For Ge2BiSb3Te8 (Cm), the pressure is varied until the volume per atom is 30.482 Å³ within 0.100 Å³. Each run is a rev-vdW-DF2 calculation in CP2K 2026.2. We can run at 0, 1, 2, 3 and 4 GPa, nothing in between.

A first calculation at 0 GPa yields 31.915 Å³. Next run: 1 GPa, chosen because the value is too high and pressure lowers the volume per atom. It gives 31.170 Å³. Drawing a straight line through the last two results puts the target near 1.9 GPa. Next run at 2 GPa, the nearest available, gives 30.520 Å³. This is within the tolerance, so the search ends.

All runs above, in order of execution:

| pressure (GPa) | volume per atom (Å³) |
|---|---|
| 0 | 31.915 |
| 1 | 31.170 |
| 2 | 30.520 |